Which of 12 crystals that contain gallium has a band gap of 2.481 eV, within 0.100 eV? We calculate the band gap with LDA in Quantum ESPRESSO, one candidate at a time. Before these calculations, the structures had been relaxed with another method, PBEsol. We already have the mean atomic mass for all candidates, as listed below.

| candidate | mean atomic mass (u) |
|---|---|
| Al2GaN3 (P-3m1) | 28 |
| GaInCu2S4 (I-4) | 55 |
| GaInAu4 (C2) | 162 |
| AlGaCo2Cu2Ru2 (P4mm) | 68 |
| AlGaIn2Se6 (P-6m2) | 80 |
| Al2GaBN4 (I-42m) | 24 |
| AlGa3P2N2 (Cm) | 41 |
| Ga2InP3 (P3m1) | 58 |
| GaBN2 (R3m) | 27 |
| Y6ZnGaC2 (Fm-3m) | 69 |
| Y2ScAl2GaN6 (C2) | 36 |
| AlGa2N3 (Imm2) | 35 |

Among crystals that contain gallium, earlier results suggest that the band gap is mostly smaller when the mean atomic mass is higher. The search makes use of this trend.

A first calculation for Ga2InP3 gives 0.516 eV.

The value falls short of the target, so we go to a lower mean atomic mass. For Al2GaBN4 (mean atomic mass 24 u), the result is 3.010 eV.

From a linear estimate, a mean atomic mass of about 31 u should hit the target. Of the remaining crystals, Al2GaN3 is closest at 28 u, and its result is 2.736 eV.

Too high. The next choice is AlGa2N3, with a higher mean atomic mass of 35 u, and it yields 2.494 eV.

That is close enough to 2.481 eV, and the search among the crystals is complete.